This search covers 10 bismuth-doped crystals that contain tin. We seek a change in volume per atom of 0.891 % within 0.070 %. Each candidate is calculated in turn with PBE in the unnamed code. Known values of distance to the site's neighbours from earlier calculations:

| candidate | crystal structure | defect | mean distance to neighbours (Å) |
|---|---|---|---|
| Ca2SnO4 | Pbam | Bi-doped, cell of 28 atoms | 2.272 |
| Si3Ge2SnN8 | Pm | Bi-doped, cell of 28 atoms | 2.176 |
| NaSnP | P6_3mc | Bi-doped, cell of 24 atoms | 2.695 |
| Si2Ge13Sn | P3m1 | Bi-doped, cell of 48 atoms | 2.803 |
| SiGe4Sn3 | Cm | Bi-doped, cell of 32 atoms | 2.826 |
| SnPb2Se3 | P-3m1 | Bi-doped, cell of 24 atoms | 3.019 |
| Si3Ge3Sn2 | Cm | Bi-doped, cell of 32 atoms | 2.756 |
| SnPb3TeSe3 | Cm | Bi-doped, cell of 32 atoms | 3.180 |
| Cu2HgSnS4 | I-42m | Bi-doped, cell of 32 atoms | 2.669 |
| Si7Sn | P-43m | Bi-doped, cell of 32 atoms | 2.705 |

Earlier results for bismuth-doped crystals that contain tin show that a larger distance to the site's neighbours mostly goes with a smaller change in volume per atom. This guides the choice. First, Bi-doped Si7Sn: the change in volume per atom is 2.297 %. Too high, so a crystal with a larger distance to the site's neighbours is tried: Bi-doped SnPb2Se3, at 3.019 Å, which gives 0.323 %. The last two results suggest, by a linear estimate, a distance to the site's neighbours of about 2.929 Å. Bi-doped SiGe4Sn3 is closest among those left, at 2.826 Å. It yields 0.996 %. The search found no matching crystal. Judging by the results and the guiding rule, the wanted distance to the site's neighbours lies between 2.826 Å and 3.019 Å. The untried candidates all fall outside these limits. Of the computed crystals, Bi-doped SiGe4Sn3 came nearest, at 0.996 %.